We search 11 crystals of two elements for one with a net spin moment per atom of 1.86 μB, allowing 0.05 μB either way. Each candidate is calculated on its own, with mBEEF in VASP 6.6.1. The crystal structures themselves come from an earlier relaxation with PBEsol, a separate method.

Before we start, it helps to look at the density of states near the Fermi level of each candidate. These values come from earlier calculations:

| candidate | structure | DOS within 0.2 eV of the Fermi level (states/eV per atom) |
|---|---|---|
| Co3Mo | P6_3/mmc | 0.677 |
| MnAl | P4/mmm | 0.488 |
| Nb2Co7 | C2/m | 0.991 |
| MnPt5 | Cmmm | 0.830 |
| FeNi | P4/mmm | 0.590 |
| YCo2 | cubic Laves | 0.740 |
| Al2Fe5 | R-3m | 0.657 |
| Al2Ru5 | R-3m | 0.675 |
| Fe3Sn | P6_3/mmc | 0.550 |
| CoNi | P4/mmm | 0.629 |
| MnPt7 | Cmmm | 1.034 |

To choose well, we use what earlier results show for crystals of two elements, namely that a higher density of states near the Fermi level mostly comes with a smaller net spin moment per atom.

We start with MnPt5. Its net spin moment per atom comes out as 0.80 μB. To bring the value up, we go to a crystal with a lower density of states near the Fermi level: Fe3Sn, at 0.550 states/eV per atom. This gives 1.86 μB. We have found our crystal, so the search is finished.